The task is to find, among 10 crystals that contain silicon, one with a formation energy of -0.5917 eV/atom, within 0.0100 eV/atom. Candidates are calculated one after another with PBEsol in VASP.

The table below gives the mean nearest-neighbour distance for each candidate, taken from earlier calculations.

```
candidate              mean nearest-neighbour distance (Å)
La2Ru6Si3Ge (P-6m2)                                  2.554
ZrSiS4 (R-3m)                                        2.442
SrSi2Sn2 (P-3m1)                                     2.783
TaNiSi (half-Heusler)                                2.430
HfNiIr2Si4 (Pm)                                      2.383
TiPd3Si3Ge (Pm)                                      2.488
TiV2WSi4 (Pmm2)                                      2.527
CoNi3RuSi10 (Imm2)                                   2.320
Mg4SiSnO8 (I-4)                                      1.840
TiTaSi2 (P-6m2)                                      2.648
```

The choice is guided by earlier results for crystals that contain silicon, in which a larger mean nearest-neighbour distance mostly goes with a higher formation energy.

1. The search begins with Mg4SiSnO8, for which the formation energy is -2.5092 eV/atom.
2. The result lies below the target, so we pick La2Ru6Si3Ge, whose mean nearest-neighbour distance of 2.554 Å is larger. Its result is -0.5938 eV/atom.

The result is within the tolerance, so this is the crystal we were looking for.